Which strain along [110] under uniaxial stress gives Ca2In3As3 (P4mm) the right transverse strain

The question here is at which strain along [110] under uniaxial stress the transverse strain of Ca2In3As3 (P4mm) reaches 0.137 %, within 0.030 %. We'll answer it with PBEsol calculations in the unnamed code. The runs are limited to -1, -0.5, +0.5 and +1 %, with nothing in between.

At +1 %, the result is −0.298 %. We know that a crystal that is stretched in one direction usually shrinks across it. With the current value too low, the sensible next step is −0.5 %, and that gives 0.158 %. That lands inside the tolerance around the target of 0.137 %, so we stop.